Finding the biaxial strain in the (010) plane that gives Ba2TiSnO6 (Pmm2) a chosen volume per atom

We want the volume per atom of Ba2TiSnO6 (Pmm2) to equal 13.507 Å³, within 0.010 Å³. The setting we vary is the biaxial strain in the (010) plane. Each run is a PBEsol calculation in GPAW. Only the following settings can be chosen for a run: -0.5, 0, +0.5 and +1 %.

The first run is at 0 %. It gives 13.420 Å³. The current value is too low. Here the physics helps, since stretching a crystal usually gives it more volume. The next setting is therefore +1 %. It gives 13.604 Å³. The last two runs define a straight line. That line hits the target near +0.47 %. We run at +0.5 %, the nearest setting, and obtain 13.511 Å³. The result is close enough to the target of 13.507 Å³. We can stop the search now.

For reference, the following table collects all the runs in the order we made them.

<table>
<tr><th>strain (%)</th><th>volume per atom (Å³)</th></tr>
<tr><td>0</td><td>13.420</td></tr>
<tr><td>1</td><td>13.604</td></tr>
<tr><td>0.5</td><td>13.511</td></tr>
</table>